At what share of In replaced by Cd does the lattice parameter c of AlIn5Sb6 (Cm) come to 9.1290 Å, within 0.0040 Å? Calculations with SevenNet-0+D3(BJ) in SevenNet will settle this. We should keep in mind that runs can only be made at the following settings: 0, 6.67, 10 and 20 %.

We begin at 0 % and obtain 9.1636 Å.

With the first run at one end of the range and its value too high, there is only one direction left to search. 6.67 % comes next and yields 9.1411 Å.

If we draw a straight line through the last two points, it meets the target near 10.3 %. We take 10 %, the closest setting we have, and obtain 9.1309 Å.

This result is within the tolerance, so the search is finished.